## Solution: tuning the in-plane stress of Gd2SiGe (Amm2) through the biaxial strain in the (001) plane

I search for the biaxial strain in the (001) plane at which the in-plane stress of Gd2SiGe (Amm2) comes to -1.3 GPa, accepting a deviation of 0.3 GPa. Each run is a PET-OMat-S calculation in UPET 0.3.1. Runs are only possible at -1.6, -0.8, +0.8 and +1.6 %.

A first run at -1.6 % yields -2.7 GPa. -0.8 % is the next setting I try, because the value is too low and more stretching needs more tensile stress. It yields -1.4 GPa. The result lies within the tolerance, and I end the search.